At what share of S replaced by Se does S (P4/mmm) reach a density of 4.590 g/cm³, within 0.100 g/cm³? Calculations with PBE in the unnamed plane-wave code can answer that, as follows. The set of settings is fixed at 0, 37.5, 50, 87.5 and 100 %, and runs outside that set are not possible.

At 87.5 % the result is 5.510 g/cm³. That is too high, and from one run alone it is not clear which way to go, so a second run is made at 50 %. It gives 4.608 g/cm³. That counts as a match for the target, and the search is finished after two runs.